Which of 8 crystals of space group I4_1/amd has a formation energy of -0.9123 eV/atom, within 0.1000 eV/atom? We calculated the formation energy with AM05 in SIESTA, one candidate at a time.

For all candidates, the mean atomic mass is known in advance, as listed below.

| candidate | mean atomic mass (u) |
|---|---|
| ScPO4 | 23.3 |
| HfNbC2 | 73.9 |
| ZrHfC2 | 73.4 |
| SiO2 | 20.0 |
| NaBiTe2 | 121.8 |
| LuPO4 | 45.0 |
| LiBiTe2 | 117.8 |
| HfO2 | 70.2 |

Among crystals of space group I4_1/amd, a higher mean atomic mass has mostly been found together with a higher formation energy in earlier results, and the selection of candidates was guided accordingly. The search started with LiBiTe2, whose formation energy comes out as -0.4803 eV/atom. With the value above the target, the search moved to HfNbC2, a crystal with a lower mean atomic mass (73.9 u), which gives -0.8546 eV/atom. As this value matches the target within the tolerance, the search ends with this crystal, after two runs in total.